For BaTi2PbO6 (Amm2), the minimum direct gap should come to 2.033 eV, within 0.030 eV. Calculations with AM05 in Quantum ESPRESSO determine the pressure needed. A relaxation with PBEsol preceded these calculations and fixed the structures. Calculations are available only at the following settings: 0, 5, 10 and 20 GPa.

At 0 GPa, the result is 2.438 eV. Starting at an extreme setting gave a value above the target. The remaining candidates therefore all lie on one side, and 10 GPa is tried next. The result is 2.047 eV. That falls within the tolerance, which ends the search. It took two runs in total.